Target bulk modulus for Si2N2O (Cmc2_1) and the share of Si replaced by Ge that yields it

The bulk modulus of Si2N2O (Cmc2_1) depends on the share of Si replaced by Ge. Which share of Si replaced by Ge gives 87.5 GPa, within 2.0 GPa? PBEsol calculations in the unnamed code are used to find out. Runs are available only at 0, 25, 50, 75 and 100 %.

The search starts at 25 %. The result is 112.0 GPa.

Too high. A second run at 50 % shows which way to go. It gives 94.5 GPa.

The last step went the right way, but not far enough. The next run is at 75 %, further on. It gives 87.9 GPa.

That is close enough to 87.5 GPa. Search done after three runs.